We want to find the biaxial strain in its plane at which WMo3Se7S (single layer) has an effective electron mass of 0.64 mₑ, allowing 0.01 mₑ either way. Each run is a calculation with GFN1-xTB in tblite 0.8.0. Runs are available at -2, -1, 0, +1 and +2 % and at no other settings.

The first run, at 0 %, gives 0.60 mₑ. This falls short of the target. To find out which way to move, we make a second run at +1 %, which gives 0.57 mₑ. From a linear estimate through the last two runs we get about −1.3 %, so we run at the nearest available setting, −1 %. It gives 0.63 mₑ. This is within the tolerance of the target, so the search ends here after three runs.